The aim is to find the biaxial strain in the (001) plane at which the band gap of ZrO2 (I4_1/amd) reaches 4.104 eV, to within 0.030 eV. Calculations with SCAN in VASP are used for this. The available settings are limited to -1.5, 0, +1.5 and +3 %.

Starting at 0 % gives 4.484 eV. This lies above the target, and one point gives no direction. A second run at +1.5 % returns 4.285 eV. A straight line through the last two runs reaches the target at about +2.9 %. The nearest available setting is +3 %, which gives 4.099 eV. This is within the tolerance, so the search ends.

All runs described above are listed below in the order in which they were carried out.

```
strain (%)  band gap (eV)
0                   4.484
1.5                 4.285
3                   4.099
```